The band gap of GaInAsP (Pmm2) is to be brought to 1.37 eV, within 0.01 eV. The required strain along [001] under uniaxial stress is found by runs with TASK, done in VASP. For the structures, an earlier relaxation with r2SCAN was used. Only the settings -3.6, -2.4, -1.2 and 0 % are available for runs.

The search is started at -3.6 %. The result is 1.43 eV. Too high a value was returned by the first run. That run had been made at an extreme setting. For this reason the remaining candidates all lie on one side, and -2.4 % is taken next. The result is 1.41 eV. The target is placed at about 0.0 % by a straight line through the last two runs. The run at 0 %, the nearest setting, gives 1.33 eV. By a linear estimate, about -1.2 % is needed. This is rounded to -1.2 %. There, 1.37 eV is obtained. This lies within the tolerance of the target. The search is finished after four runs.